### Selecting crystals that contain sulfur by effective electron mass

The search looks among 11 crystals that contain sulfur for one with an effective electron mass of 0.26 mₑ ± 0.01 mₑ. Candidates are calculated one by one with PBE in FLEUR MaX-R8.1. Before the property calculations, each structure was relaxed with PBEsol.

Values of minimum direct gap from earlier calculations are available for all candidates and are shown in the following table.

```
candidate          minimum direct gap (eV)
Zn4S3O (Cm)                            0.8
Zn2HgSeS2 (P3m1)                       0.6
CaGeS2 (R-3m)                          1.6
KInS2 (R-3m)                           2.3
BaNa2S2 (P-3m1)                        3.1
RbYS2 (R-3m)                           2.9
ZnPbSeS (P3m1)                         1.6
Mg4CdS5 (I-4m2)                        2.7
CdPbS2 (R-3m)                          1.2
ZnS (zinc blende)                      2.2
CdPb3Se3S (R3m)                        0.4
```

Among crystals that contain sulfur, a larger minimum direct gap has mostly gone with a larger effective electron mass in earlier results, and the search uses this as a guide.

First, KInS2 is calculated. Its effective electron mass is 0.22 mₑ.

Since the value is below the target, the next candidate has a larger minimum direct gap: Mg4CdS5 at 2.7 eV, giving 0.26 mₑ.

The search therefore ends: this is the crystal sought.